**A search of crystals that contain vanadium for a given density**

Goal: a density of 10.56 g/cm³, within 0.20 g/cm³, among 12 crystals that contain vanadium. Candidates are run singly with r2SCAN in the unnamed plane-wave code.

Mean atomic mass is already known for each candidate:

<table>
<tr><th>candidate</th><th>structure</th><th>mean atomic mass (u)</th></tr>
<tr><td>V2CN</td><td>R-3m</td><td>31.98</td></tr>
<tr><td>Ti2VGe6</td><td>C222</td><td>64.72</td></tr>
<tr><td>HfNbVN3</td><td>I4mm</td><td>60.73</td></tr>
<tr><td>V4N3O</td><td>Pm-3m</td><td>32.72</td></tr>
<tr><td>HfVWC2</td><td>R3m</td><td>87.46</td></tr>
<tr><td>V3Ga2WC2</td><td>P3m1</td><td>62.52</td></tr>
<tr><td>ZrTiVN3</td><td>Imm2</td><td>38.68</td></tr>
<tr><td>Sr3VO4</td><td>Pm-3m</td><td>47.22</td></tr>
<tr><td>V5Sn</td><td>Cmmm</td><td>62.24</td></tr>
<tr><td>V2Si3Ge</td><td>Amm2</td><td>43.13</td></tr>
<tr><td>TiTa2VC2</td><td>P3m1</td><td>80.79</td></tr>
<tr><td>VW2Ge6</td><td>C2/m</td><td>94.93</td></tr>
</table>

Earlier results for crystals that contain vanadium mostly pair a higher mean atomic mass with a higher density. The next candidate is chosen on that basis.

The search starts with V5Sn: density is 7.15 g/cm³. The value is too low. VW2Ge6, whose mean atomic mass is higher at 94.93 u, gives 10.61 g/cm³. VW2Ge6 gives 10.61 g/cm³, which meets 10.56 g/cm³. Total: two runs.